The task is to find which of 9 crystals that contain scandium has a minimum direct gap of 2.74 eV, to within 0.10 eV. The minimum direct gap is calculated for one candidate at a time with mTASK in VASP. Relaxed structures from r2SCAN served as the starting point for these calculations.

Each candidate's mean atomic mass is known in advance, as shown here.

| candidate | structure | mean atomic mass (u) |
|---|---|---|
| ScAlIn2N4 | Cm | 45 |
| Sc2In2P3F3 | C2 | 47 |
| YScIn2N4 | Cm | 52 |
| Sc2Ge2O7 | C2/m | 32 |
| Sc2In2Sb3F3 | C2 | 74 |
| Sc2GaIn2N5 | R3m | 46 |
| ScAl2CNO | R-3m | 23 |
| ScInO3 | R32 | 42 |
| Sc2AlIn2N5 | R3m | 42 |

For crystals that contain scandium, previous results indicate that the minimum direct gap is mostly smaller where the mean atomic mass is higher. The choice of the next candidate follows this trend. Starting with YScIn2N4, the minimum direct gap comes out at 2.20 eV. This is below the target, so a crystal with a lower mean atomic mass was chosen next: Sc2In2P3F3, whose mean atomic mass is 47 u. It gives 1.60 eV. Contrary to the rule of thumb, Sc2In2P3F3 took the value further from the target, which shows that more than the mean atomic mass is involved. Next comes ScInO3, chosen for its lower mean atomic mass of 42 u because the last result was too low, and it yields 4.98 eV. The straight line through the two latest results meets the target at a mean atomic mass of about 45 u. Among the remaining crystals ScAlIn2N4, with 45 u, is closest, and its result is 2.83 eV. That identifies the crystal sought. The search is complete after four runs.